Which of 10 crystals that contain zirconium has a formation energy within 0.0600 eV/atom of -2.0932 eV/atom? Candidates are calculated one by one with PBE in CP2K. The mean nearest-neighbour distance of each candidate is known from earlier calculations and is listed below.

| candidate | mean nearest-neighbour distance (Å) |
|---|---|
| ZrHfC2 (P4/mmm) | 2.3407 |
| Zr3TiSi4 (Pm) | 2.5816 |
| Zr3HfNb2C3N3 (Pm) | 2.2633 |
| ZrNb3O8 (Cmmm) | 2.0554 |
| ZrHf2TiN4 (I-4m2) | 2.2258 |
| ZrVSi2 (R-3m) | 2.5215 |
| PbZrO3 (cubic perovskite) | 2.2740 |
| LiZr2AsO6 (P4/mmm) | 2.2115 |
| ZrTiPb2O6 (Fm-3m) | 2.1729 |
| ZrHfCN (R3m) | 2.2901 |

In earlier results for crystals that contain zirconium, the mean nearest-neighbour distance and the formation energy mostly rise together: a larger mean nearest-neighbour distance comes with a higher formation energy. This is used to select candidates.

Zr3TiSi4 is calculated first and gives -0.8832 eV/atom. Above target. Next is ZrHfC2, chosen for its smaller mean nearest-neighbour distance (2.3407 Å), with the result -1.0078 eV/atom. To bring the value down, ZrTiPb2O6 is calculated next, with a smaller mean nearest-neighbour distance of 2.1729 Å. It yields -2.3639 eV/atom. On a linear estimate, the target corresponds to a mean nearest-neighbour distance of about 2.2064 Å. Among the candidates not yet tried, LiZr2AsO6 is closest with 2.2115 Å. Its result is -2.0787 eV/atom. With this result the target of -2.0932 eV/atom is met, and the search stops after four runs.